The task is to find the biaxial strain in the (111) plane at which the band gap of TiCoSb (half-Heusler) reaches 1.248 eV, within 0.004 eV. We answer this with LAK calculations in VASP 6.6.1. Runs are limited to -3, -2, -1 and 0 %, and no other setting can be chosen.

Our first setting is 0 %. The result is 1.255 eV.

With the first result too high and the first setting already at the edge of the range, there is only one direction left to search. Running -1 % next gives 1.235 eV. No available setting meets the tolerance. The neighbouring settings -1 % and 0 % bracket the target of 1.248 eV, yet both miss it. Of these, 0 % comes closest with 1.255 eV. Interpolating linearly between their results puts the target at about -0.3 %.